# Finding a match for a specified density among crystals that contain zinc

The goal was to identify which of 10 crystals that contain zinc has a density of 7.5 g/cm³ to within 0.1 g/cm³. For this purpose, the density was calculated with PBEsol in the unnamed plane-wave code, one candidate after another. The known values of the mean atomic mass for the candidates are collected in the following table.

| candidate | structure | mean atomic mass (u) |
|---|---|---|
| ZnAu2SiSe4 | I-4 | 100 |
| ZnS | rock salt | 49 |
| MgZn4O5 | Imm2 | 37 |
| HfZn2SiO6 | R3 | 43 |
| Li2ZnSiSe2S2 | C2 | 41 |
| ZnHg3Se4 | Cm | 123 |
| MgZnCd2S4 | Pm | 55 |
| Zn2Cd3TeS4 | I-4m2 | 72 |
| Mg4ZnO5 | C2/m | 24 |
| ZnPb6S7 | R-3m | 109 |

For crystals that contain zinc, a higher mean atomic mass has mostly been found alongside a higher density in earlier results, which informed the order in which candidates were examined.

The first candidate, Zn2Cd3TeS4, gives a density of 5.0 g/cm³. This is below the target, so we turned to a crystal with a higher mean atomic mass, namely ZnHg3Se4 (123 u), which gives 7.5 g/cm³. With agreement within the tolerance, this crystal is the one sought, found after two runs.